Finding a crystal with a given bulk modulus among crystals of three elements

The search covers 13 crystals of three elements, with the goal of a bulk modulus of 67 GPa within 8 GPa. One candidate at a time is calculated with PBE, run in VASP.

The volume per atom of each candidate is already known from earlier calculations and is listed in the table below.

| candidate | structure | volume per atom (Å³) |
|---|---|---|
| SiSnC2 | I-42d | 13.10 |
| NiBiO3 | R3c | 11.74 |
| Cd3Br4F2 | I4/mmm | 31.57 |
| Hf2TiC3 | P-3m1 | 11.78 |
| MnSiO4 | Cmmm | 8.77 |
| AlInO3 | cubic perovskite | 10.27 |
| Si5Ge2Sn | Pm | 22.85 |
| ZrMoSi2 | R-3m | 17.47 |
| NbWMo2 | Heusler | 16.35 |
| Zr3CN2 | I4/mmm | 12.46 |
| NaAgO | P4/mmm | 16.28 |
| CdHg3Se4 | P-43m | 30.58 |
| InCu3O2 | R-3m | 16.65 |

In earlier results for crystals of three elements, candidates with a larger volume per atom have mostly had a lower bulk modulus. This is used here to narrow the choice. The first calculation, for Cd3Br4F2, yields a bulk modulus of 26 GPa. The result lies below the target, so the next choice is CdHg3Se4, with a smaller volume per atom of 30.58 Å³. This gives 43 GPa. As the result falls short of the target, we turn to a crystal with a smaller volume per atom, namely Si5Ge2Sn (22.85 Å³), which yields 72 GPa. This crystal is therefore the one that was looked for, and the search ends here.